# Finding the pressure that gives LiBr (rock salt) the desired volume per atom

The search described below seeks the pressure at which LiBr (rock salt) has a volume per atom of 19.22 Å³, within 0.04 Å³, with every run done with PBE+D3(BJ) in GPAW. Runs are available at 0, 0.5, 1 and 1.5 GPa and at no other settings, which means the setting in question can only be one of these.

The initial run is made at 0 GPa and gives 19.53 Å³.

It is known that pressure lowers the volume per atom. With the current value too high, this pointed the search toward 0.5 GPa, and the run there gave 19.23 Å³.

This satisfies the tolerance, and the search is complete.